We searched for the share of Hf replaced by Zr that brought the mean nearest-neighbour distance of BaSrHf2O6 (P4/mmm) to 2.2240 Å, within 0.0004 Å, using PBEsol calculations performed with VASP 6.6.1. The grid of settings comprised 0, 25, 50, 75 and 100 % only.

At 25 %, the initial calculation yielded 2.2250 Å.

The value was too high. To establish which way to proceed, a second run was carried out at 75 %, with the result 2.2348 Å.

The change was in the wrong direction. Moving to the other side, to 0 %, gave 2.2241 Å.

This was within the tolerance, and the search ended.